We seek the share of Fe replaced by Al that brings the density of states near the Fermi level of FeCo (CsCl type) to 0.476 states/eV per atom. The tolerance is 0.006 states/eV per atom. Calculations use PW91 in FLEUR. The crystal structures were relaxed with PBE beforehand. Calculations are available only at 25, 50, 75 and 100 %.

Run one uses 25 % and gives 0.558 states/eV per atom.
The search began at an end of the available settings. That result exceeds the target. The next candidate is 75 %, on the only side left. It yields 0.474 states/eV per atom.
This meets the target of 0.476 states/eV per atom: at 75 %, the value is 0.474 states/eV per atom. The search took two runs.
Interpolated, the setting for exactly 0.476 states/eV per atom is about 73.8 %.